## Finding a prescribed maximum zone-centre phonon frequency without LO shift within crystals of space group Pmmm that contain sulfur

Among 8 crystals of space group Pmmm that contain sulfur, we seek one with a maximum zone-centre phonon frequency without LO shift of 338.47 cm⁻¹ (within 10.00 cm⁻¹). Candidates are calculated singly, with PET-OMAD-S in UPET 0.3.1, until one meets this.

The table below lists the volume per atom of each candidate, taken from earlier calculations.

\begin{tabular}{lr}
\hline
candidate & volume per atom (Å³) \\
\hline
Pt3PbS4 & 20.953 \\
Ge6Te3SeS2 & 23.024 \\
Pt3GeS4 & 19.263 \\
Sn8Te7S & 30.059 \\
Cd8Te7S & 26.093 \\
LiGaS2 & 21.287 \\
LiInS2 & 23.756 \\
LiAlS2 & 20.787 \\
\hline
\end{tabular}

Since earlier results for crystals of space group Pmmm that contain sulfur show the maximum zone-centre phonon frequency without LO shift mostly to be lower when the volume per atom is larger, the candidates are chosen with this in mind.

The search begins with Ge6Te3SeS2, for which the calculation gives 196.66 cm⁻¹. Since the value falls short of the target, the next candidate should have a smaller volume per atom. This is Pt3GeS4, at 19.263 Å³, which yields 447.84 cm⁻¹. Assuming a straight line through the last two results gives an estimated volume per atom of 20.901 Å³. Of the candidates still open, Pt3PbS4, with 20.953 Å³, is closest. It gives 443.35 cm⁻¹. The result is above the target. We therefore move to a larger volume per atom and take LiGaS2 (21.287 Å³), which gives 344.25 cm⁻¹. This crystal is therefore the one we were looking for, and no further candidates need checking.